### Share of S replaced by O as a handle on the volume per atom of SnS2 (Fd-3m)

Which share of S replaced by O gives SnS2 (Fd-3m) a volume per atom of 22.75 Å³, within 0.40 Å³? Calculations with MACE-MPA-0 in MACE 0.3.16 will tell us. Here the choice is fixed in advance: a run is possible at 0, 12.5, 50, 75 and 100 % and at no other setting.

Our first run is at 75 %, and it returns 17.09 Å³. This falls short of the target. One result alone doesn't tell us which way to go, so a second run at 50 % follows and gives 19.07 Å³.

If the change were linear, the target would be at about 4 %. Nearest to that is 0 %, and the run there gives 23.84 Å³. A linear estimate from the last two runs points to about 11 %. Taking the nearest available setting, 12.5 %, we get 22.96 Å³. Close enough to 22.75 Å³, and the search ends after four runs.